Suppose we need the density of HfTiS4 (P-3m1) to be 4.78 g/cm³, within 0.01 g/cm³. We find the strain along [0001] under uniaxial stress that achieves this by calculating with PET-MAD-S 1.6+D3(BJ) in UPET 0.3.1 at one setting after another. Only a fixed set of settings is available for the runs, namely -1.2, 0, +1.2 and +2.4 %.

To start, we try +2.4 %, which gives 4.64 g/cm³.

The result so far is too low. Since stretching a crystal usually lowers its density, the next setting should lie on the side that corrects this, so we ran +1.2 %, which gave 4.69 g/cm³.

A linear estimate from the last two runs puts the target at roughly −1.0 %. The nearest setting available is −1.2 %, and the run there yields 4.78 g/cm³.

The value is within the tolerance, which completes the search after three runs.